The aim of this series of runs is to find the biaxial strain in the (0001) plane at which the density of MoP (WC type) reaches 7.381 g/cm³, within 0.008 g/cm³. Each run is a PBE+D2 calculation in Quantum ESPRESSO. Calculations in this data set can be run only at -1.5, -1, -0.5 and 0 %, and no intermediate settings are available.

The first run, at 0 %, gives 7.332 g/cm³.

The result up to here was too low. Given that stretching a crystal usually lowers its density, the appropriate next setting was -0.5 %, and it gave 7.383 g/cm³. The result falls within the tolerance around the target 7.381 g/cm³, which ended the search after two runs.